Target: a minimum direct gap of 1.53 eV for Al2GaIn2P5 (Cm), within 0.02 eV. Calculations with optB88-vdW in SIESTA 5.4.2 search over biaxial strain in the (100) plane. Structural relaxation used a different method, PBEsol. Available settings for runs: 0, +0.75, +1.5 and +2.25 %, and none in between.

A first calculation at 0 % yields 1.82 eV.

The first run used the extreme setting and gave a value that is too high, so only settings on one side remain. The next is +0.75 %, which gives 1.77 eV.

The step helped but fell short. A run further on, at +1.5 %, yields 1.66 eV.

The last two runs, joined by a straight line, point to about +2.39 %. +2.25 % is the closest available and gives 1.52 eV.

That meets the target of 1.53 eV within tolerance. The search stops here, after four runs.